The task for Nb6C5N (P-31m) is to find the biaxial strain in the (0001) plane that brings its volume per atom to 11.04 Å³, within 0.01 Å³, using r2SCAN calculations in VASP. Runs can be done at -1.5, -1, -0.5 and 0 % only.

A first run is made at 0 % and gives 11.11 Å³. Current result is too high, and stretching a crystal usually gives it more volume. That points to -1 %, which comes out at 10.96 Å³. From the last two runs, a linear estimate gives roughly -0.47 %. The closest setting that can be run is -0.5 %, and it yields 11.03 Å³. This meets the tolerance. Search finished.

Every run mentioned above appears in the table below, in run order.

| strain (%) | volume per atom (Å³) |
|---|---|
| 0 | 11.11 |
| -1 | 10.96 |
| -0.5 | 11.03 |